### Searching films that contain phosphorus for a chosen ionisation energy

We look for a crystal among 15 films that contain phosphorus whose ionisation energy is 5.64 eV, within 0.03 eV. The ionisation energy is calculated with LDA, using VASP, for one candidate after the other. For the structure relaxation, PBEsol was used, which is not the method behind the values shown here.

For each candidate we already have the band gap from previous calculations:

<table>
<tr><th>candidate</th><th>crystal structure</th><th>film</th><th>band gap (eV)</th></tr>
<tr><td>Al5As4P(100)</td><td>Imm2</td><td>4.0 Å</td><td>1.927</td></tr>
<tr><td>Ga4InP5(11-20)</td><td>R3m</td><td>7.8 Å</td><td>1.121</td></tr>
<tr><td>BP(10-10)</td><td>wurtzite</td><td>11.0 Å</td><td>0.469</td></tr>
<tr><td>Al2AsP(11-20)</td><td>R3m</td><td>3.9 Å</td><td>2.000</td></tr>
<tr><td>AlIn2P3(100)</td><td>I-4m2</td><td>6.1 Å</td><td>0.416</td></tr>
<tr><td>AlGaIn2P4(010)</td><td>Cm</td><td>10.0 Å</td><td>1.340</td></tr>
<tr><td>Al3AsP2(11-20)</td><td>P3m1</td><td>5.9 Å</td><td>0.289</td></tr>
<tr><td>CaLiP(10-10)</td><td>P-62m</td><td>12.0 Å</td><td>0.925</td></tr>
<tr><td>Al6As5P(010)</td><td>Cm</td><td>18.0 Å</td><td>0.880</td></tr>
<tr><td>AlInP2(11-20)</td><td>R3m</td><td>8.0 Å</td><td>1.347</td></tr>
<tr><td>AlGaPN(11-20)</td><td>P3m1</td><td>5.3 Å</td><td>0.936</td></tr>
<tr><td>Al3As2P(100)</td><td>I-4m2</td><td>4.0 Å</td><td>1.867</td></tr>
<tr><td>AlPO4(001)</td><td>P2_1</td><td>13.4 Å</td><td>4.537</td></tr>
<tr><td>AlGa2In2P5(010)</td><td>Imm2</td><td>7.9 Å</td><td>1.028</td></tr>
<tr><td>NaPN2(110)</td><td>I-42d</td><td>7.0 Å</td><td>2.848</td></tr>
</table>

The choice of candidate is guided by earlier results for films that contain phosphorus, in which a larger band gap mostly came with a higher ionisation energy.

1. We begin with BP(10-10). Its ionisation energy comes out as 5.19 eV.
2. The value lies below the target. We therefore choose a crystal with a larger band gap, namely AlGaPN(11-20) (0.936 eV), which gives 5.61 eV.

The search ends here, as this crystal matches what we were looking for.